On the pressure at which TiGe2O6 (C222) attains a set band gap

At which pressure does the band gap of TiGe2O6 (C222) come to 4.291 eV, within 0.005 eV? Calculations with PBEsol, run in GPAW 26.7.0, are used to answer this. Runs can be performed at the following settings only: 0, 2.5, 5 and 7.5 GPa.

The search begins at 0 GPa, which gives 4.120 eV.

The result from the first run, made at one end of the settings, is too low. The search is thus confined to one side, and 2.5 GPa follows. The value obtained is 4.217 eV.

A linear estimate from the last two runs puts the target near 4.4 GPa. The closest setting available is 5 GPa, which gives 4.281 eV.

The direction was right, the step too short. The next run, at 7.5 GPa, gives 4.294 eV.

With 4.294 eV at 7.5 GPa, the target of 4.291 eV is reached. Total: four runs.

For exactly 4.291 eV, interpolation gives about 6.92 GPa.